A search over the pressure for a chosen mean nearest-neighbour distance of ZrHfCo4Si4 (Cmmm)

Using PBE in GPAW 26.7.0, we seek the pressure for which the mean nearest-neighbour distance of ZrHfCo4Si4 (Cmmm) comes to 2.339 Å, allowing a tolerance of 0.002 Å. Only the settings 0, 2.5, 5 and 10 GPa were available for the calculations, and any answer must be drawn from them.

A first calculation at 0 GPa gives 2.376 Å. The value so far was too high. Because pressure usually brings the atoms closer together, the next run used 2.5 GPa, which gave 2.366 Å. Drawing a straight line through the last two results places the target near 9.3 GPa. The run at 10 GPa, the nearest possible setting, gives 2.340 Å. The result falls within the tolerance, which ends the search after three runs.